### Tuning the density of Zr4Co7Ge6 (Im-3m) by strain along [001] under uniaxial stress

Calculations (PBE, VASP) are used to find at which strain along [001] under uniaxial stress the density of Zr4Co7Ge6 (Im-3m) equals 8.334 g/cm³, to within 0.010 g/cm³. The available settings are limited to -3, -1.5, 0, +1.5 and +3 %.

Run 1, at +1.5 %: 8.174 g/cm³. The value so far is too low. Since stretching a crystal usually lowers its density, the next setting was taken on the side this indicates: -1.5 %, which gave 8.281 g/cm³. By a straight line through the two latest results, the target lies at about -3.0 %. The run at -3 %, nearest to it, gives 8.333 g/cm³. The result lies within the tolerance of the target, so the search was ended after three runs.